Can one of 10 films with (11-20) faces reach an electron affinity of 3.1 eV? A match within 0.1 eV counts. We test candidates one after another with PBEsol, run in VASP.

The band gap of every candidate is already known from earlier calculations. Here they are.

| candidate | crystal structure | film | band gap (eV) |
|---|---|---|---|
| Al2GaAsP2(11-20) | P3m1 | 3.9 Å | 1.9 |
| Zn3HgS4(11-20) | P3m1 | 3.9 Å | 2.5 |
| Si3Sn(11-20) | R3m | 4.0 Å, H-capped | 2.0 |
| KCaCO3F(11-20) | P-6m2 | 12.7 Å | 4.1 |
| Ga2AsP(11-20) | R3m | 7.8 Å | 1.0 |
| ScAlO3(11-20) | R3c | 7.6 Å | 3.7 |
| MgZnTe2(11-20) | R3m | 6.6 Å | 1.8 |
| GaInAs2(11-20) | P3m1 | 6.2 Å | 0.8 |
| Al2Ga3As5(11-20) | R3m | 4.0 Å | 1.6 |
| Sc2Al3B5N10(11-20) | – | 7 Å, Sc at the surface | 2.0 |

Among films with (11-20) faces, a larger band gap mostly goes with a smaller electron affinity, according to earlier results. The search uses this to pick the next candidate.

1. For Ga2AsP(11-20), the first candidate, the electron affinity is 4.1 eV.
2. Too high. Si3Sn(11-20) has a larger band gap, namely 2.0 eV, so it comes next. It gives 3.1 eV.

This is the crystal the search was looking for.